The lattice parameter c of HfPbSO2 (P4/mmm) depends on the pressure. The setting at which it reaches 4.86 Å, within 0.01 Å, is located here by calculations with LDA in ABINIT 10.8.3. Only the settings 0, 3, 6, 9 and 12 GPa are accessible to calculation.

The initial run is made at 0 GPa. It gives 5.05 Å.

At this stage the result is too high. It is known that pressure usually shortens the lattice parameters, and the search therefore moves to 3 GPa, where the value is 4.99 Å.

On a linear estimate from the preceding two runs, the target should be met near 9.5 GPa. The next run is at 9 GPa, the nearest setting available, and gives 4.90 Å.

Drawing a straight line through the two most recent results, one expects the target at roughly 11.7 GPa. At 12 GPa, the nearest setting to this, the value is 4.86 Å.

It agrees with the target of 4.86 Å within the tolerance, which concludes the search.